## Among crystals that contain caesium, a crystal with a given Young's modulus

Among 14 crystals that contain caesium, the aim is to find one with a Young's modulus of 37.2 GPa, within 0.8 GPa, by calculating the Young's modulus with PBEsol in CP2K for one candidate after another.

The table below summarises the mean nearest-neighbour distance of the candidates, known from earlier calculations.

| candidate | mean nearest-neighbour distance (Å) |
|---|---|
| CsMo2BiO8 (P-3m1) | 1.942 |
| CsPbBr3 (cubic perovskite) | 3.223 |
| CsPbCl3 (cubic perovskite) | 3.067 |
| CsNaF2 (R-3m) | 2.588 |
| Cs5Sr2Bi3 (I4/mmm) | 3.784 |
| CsSnBr3 (cubic perovskite) | 3.162 |
| CsLiI2 (P-3m1) | 3.272 |
| CsPbI3 (cubic perovskite) | 3.417 |
| Cs2Cd2Br5Cl (I4/mmm) | 2.943 |
| CsCaBr3 (cubic perovskite) | 3.064 |
| CsSrBr3 (cubic perovskite) | 3.206 |
| CsNbO3 (P4mm) | 2.117 |
| CsLiSe (P4/nmm) | 2.983 |
| CsKIBr (P4mm) | 3.420 |

For crystals that contain caesium, earlier results indicate that the Young's modulus is mostly lower where the mean nearest-neighbour distance is larger. The search uses this as a guide.

1. Calculated first, CsCaBr3 gives 31.1 GPa.
2. Since the result is too low, the next candidate has a smaller mean nearest-neighbour distance. This is CsLiSe, at 2.983 Å, and it gives 31.4 GPa.
3. The value falls short, so the choice falls on a smaller mean nearest-neighbour distance: Cs2Cd2Br5Cl (2.943 Å) yields 36.8 GPa.

Since this is within the tolerance of the target value, this crystal is the one that was looked for, found after three runs.